Among 14 films that contain phosphorus, I look for a work function of 5.21 eV within 0.05 eV. Each candidate is calculated in turn with PBEsol in Quantum ESPRESSO. The mean nearest-neighbour distance of each candidate is known from earlier calculations and is listed in the table below.

| candidate | crystal structure | film | mean nearest-neighbour distance (Å) |
|---|---|---|---|
| Co2PBr(11-20) | P-6m2 | 4.8 Å | 2.1878 |
| Pd3P(010) | Pnma | 3.7 Å | 2.2871 |
| B2PN(11-20) | R3m | 4.3 Å | 1.6098 |
| TaP(11-20) | WC type | 13.1 Å | 2.4887 |
| BP(110) | zinc blende | 4.8 Å | 1.9218 |
| AlInP2(110) | – | 8 Å, Al at the surface | 2.4766 |
| ZnPbPN(11-20) | P3m1 | 7.5 Å | 2.1052 |
| NbPS(001) | Immm | 11.9 Å | 2.4356 |
| Hf4P4C(100) | I4/mmm | 6.8 Å | 2.3868 |
| PtP2(001) | Pa-3 | 8.5 Å | 2.2361 |
| Ru2P(010) | Pnma | 7.7 Å | 2.3137 |
| BaNiAgP2(100) | I-4m2 | 4.1 Å | 2.4211 |
| MgCuP(100) | Pnma | 12.9 Å | 2.4176 |
| Hg2P3Cl(001) | C2/c | 15.0 Å | 2.3825 |

I guide the selection by a trend seen in earlier results for films that contain phosphorus: a larger mean nearest-neighbour distance mostly comes with a smaller work function.

The first candidate is BaNiAgP2(100), for which I obtain 4.40 eV. With the result below the target, I move to Co2PBr(11-20), whose mean nearest-neighbour distance of 2.1878 Å is smaller. The calculation gives 5.23 eV. This crystal is the one sought, as its value is close enough to 5.21 eV to meet the tolerance.